**Picking, from crystals of space group Imm2 that contain sulfur, a crystal with a chosen band gap**

Using FLEUR MaX-R8.1 and PBE, the band gap of 11 crystals of space group Imm2 that contain sulfur is calculated candidate by candidate until one reaches 0.412 eV within 0.060 eV.

The candidates, with their known mean atomic mass, are:

| candidate | mean atomic mass (u) |
|---|---|
| Zn2CdS3 | 56.6 |
| Na2Bi2SO3 | 68.0 |
| Hg3TeSeS | 140.1 |
| Cd3TeSeS | 96.0 |
| Pb3TeSeS | 143.4 |
| SnBi2Se2S | 121.1 |
| MgZn2TeS2 | 57.8 |
| Zn2CdTeS2 | 72.5 |
| CaZn2TeS2 | 60.4 |
| TaNbCS | 79.5 |
| Zn2BeTeS2 | 55.2 |

Earlier results for crystals of space group Imm2 that contain sulfur show that those with a higher mean atomic mass mostly have a smaller band gap. This guides the choice of the next candidate. For Na2Bi2SO3, the first candidate, the result is 1.563 eV. To bring the result down, the search picks a crystal with a higher mean atomic mass: Hg3TeSeS (140.1 u). It gives 0.000 eV. Next, a linear estimate gives a mean atomic mass of about 121.1 u, and SnBi2Se2S, with 121.1 u, is the closest candidate left. It gives 0.000 eV. As the value falls short of the target, the next candidate should have a lower mean atomic mass. This is Cd3TeSeS, at 96.0 u, which gives 0.445 eV. Here we have found the crystal in question, and no further run is needed.